# Selecting from crystals of three elements by minimum direct gap

To find a minimum direct gap of 3.20 eV, within 0.10 eV, among 10 crystals of three elements, we calculate the minimum direct gap of single candidates in turn, with r2SCAN+rVV10 in the unnamed plane-wave code. We start from the mean atomic mass of the candidates, known in advance and given in the following table.

```
candidate        mean atomic mass (u)
ZrSnSe4 (P-3m1)                 87.64
AlB2N3 (Fmm2)                   15.10
WMo3Te8 (P-6m2)                124.37
Si6PbC7 (R3m)                   32.84
Ga2NCl (P-6m2)                  47.23
Cd4HgS5 (Imm2)                  81.05
HgPbS2 (P3m1)                  117.98
Cd4HgTe5 (I-4)                 128.82
Hf3SnS8 (P-3m1)                 75.89
Sb2TeSe (P3m1)                 112.52
```

Among crystals of three elements, a higher mean atomic mass has mostly gone together with a smaller minimum direct gap in earlier results, and this guides our choice.

The search opens with Cd4HgS5. Its minimum direct gap is 1.08 eV. The value lies below the target. Moving to a lower mean atomic mass, we calculate AlB2N3, whose mean atomic mass is 15.10 u, and get 4.17 eV. The last two results, joined by a straight line, reach the target at a mean atomic mass of roughly 35.80 u. Si6PbC7, with 32.84 u, is the nearest candidate left, and its result is 1.10 eV. With three runs completed, the search has found nothing, and it is worth seeing why it stops. The rule guiding the search, applied to the results so far, calls for a mean atomic mass between 15.10 u and 32.84 u when aiming at 3.20 eV. No untried candidate falls between those values. The closest we came was 4.17 eV, for AlB2N3.